This entry seeks the biaxial strain in the (0001) plane at which VSnS4 (P3m1) has a mean nearest-neighbour distance of 2.4638 Å. A deviation of 0.0008 Å is accepted. The runs use PBE+D3(BJ) in VASP 6.6.1. Each run must use one of the settings -1, -0.5, 0, +0.5 and +1 %.

Run one is at 0 %. It gives 2.4686 Å.

The value so far is too high. It is known that stretching a crystal usually moves its atoms apart. The next setting is chosen on the side this points to. That setting is −1 %. It gives 2.4601 Å.

By a linear estimate, the target lies near −0.56 %. The next run uses −0.5 %, which is nearest. It gives 2.4643 Å.

The tolerance is met. The search is complete after three runs.